# Determination of the strain along [110] under uniaxial stress that yields a prescribed transverse strain in ZrCu (CsCl type)

The strain along [110] under uniaxial stress at which the transverse strain of ZrCu (CsCl type) reaches 0.22 %, within 0.04 %, is sought here by calculations with PET-OMat-S in UPET 0.3.1. The settings considered here are restricted to -1, -0.5, +0.5 and +1 %.

The first run, at +0.5 %, yields -0.20 %. It is known that a crystal that is stretched in one direction usually shrinks across it. With the current value too low, the calculation was therefore repeated at -0.5 %, which yielded 0.21 %. The target is thus reached within the tolerance, and the search was completed after two runs.